The following question is considered: at which share of Pd replaced by Rh is a volume per atom of 14.20 Å³ obtained for Pd (fcc), within 0.06 Å³? It is answered by calculations with r2SCAN+rVV10 in VASP 6.6.1. The settings open to calculation are restricted to 0, 25, 50, 75 and 100 %.

At 0 %, the first run yields 14.80 Å³.

A value that is too high was obtained in the first run, which used the end point of the range of settings. The remaining settings all lie on one side of it, and 25 % is taken next. It gives 14.50 Å³.

A straight line through the last two runs reaches the target at about 50 %. The nearest available setting is 50 %, which gives 14.22 Å³.

This value lies within the tolerance of the target, so the search is concluded after three runs.